The aim was to find the strain along [010] under uniaxial stress at which the minimum direct gap of Ge2N2O (Cmc2_1) came to 3.097 eV, within 0.004 eV. The runs used LDA in VASP. Only a fixed set of settings was available for the simulations: -2, -1, 0, +1 and +2 %.

Starting at 0 %, the calculation returned 3.068 eV. Since the result fell short and a single run said nothing about the direction, −2 % was tried next. It gave 3.097 eV. This matched 3.097 eV closely enough, and the search was complete.